Finding the biaxial strain in the (0001) plane that gives LiNbO3 (R-3) a desired in-plane stress

Suppose we need the in-plane stress of LiNbO3 (R-3) to be −3.703 GPa, within 0.700 GPa. Calculations with PBE in SIESTA 5.4.2 tell us which biaxial strain in the (0001) plane achieves this. Calculations are available only at the following settings: -2.4, -1.2, +1.2 and +2.4 %.

At +2.4 %, the first run gives 6.704 GPa.

With the result too high, we can rely on a simple physical fact: more stretching needs more tensile stress. The setting that this suggests next is +1.2 %, and it gives 3.539 GPa.

A straight line through the last two runs reaches the target at about −1.5 %. The nearest available setting is −1.2 %, which gives −3.698 GPa.

The result lies within the tolerance of the target value, so no further runs are needed.